Calculations with PBE in VASP 6.6.1 were used to find at which biaxial strain in the (010) plane the strain normal to the plane of Si2GeSn3N8 (Pm) came to 0.7 %, within 0.1 %. Only -1.6, -0.8, +0.8 and +1.6 % were available as settings for the runs.

The first run, at +1.6 %, gave −0.7 %.

The last value was too low. The next setting, −0.8 %, was taken from the side indicated by the fact that a crystal that is stretched in a plane usually gets thinner across it, and the run gave 0.4 %.

The straight line through the two latest points met the target at about −1.45 %. At −1.6 %, the nearest available setting, the result was 0.8 %.

Since this lay within the tolerance, the search was complete.